Search over strain along [1-100] under uniaxial stress for a target volume per atom of Hf5GaSn3 (P6_3/mcm)

For Hf5GaSn3 (P6_3/mcm), the strain along [1-100] under uniaxial stress was sought at which the volume per atom equalled 20.15 Å³ to within 0.01 Å³. The volume per atom was calculated with PBEsol using the unnamed code. No settings other than -1.5, -1, -0.5 and 0 % could be used for the runs.

At 0 %, the initial calculation yielded 20.18 Å³. The current value was too high, and because stretching a crystal usually gives it more volume, the search turned to the side this implied. At −0.5 % the result was 20.13 Å³. No available setting met the tolerance. The target, 20.15 Å³, fell between the results at −0.5 % and 0 %, and of these −0.5 % came nearest, giving 20.13 Å³. Linear interpolation between them suggested a setting of about −0.30 %.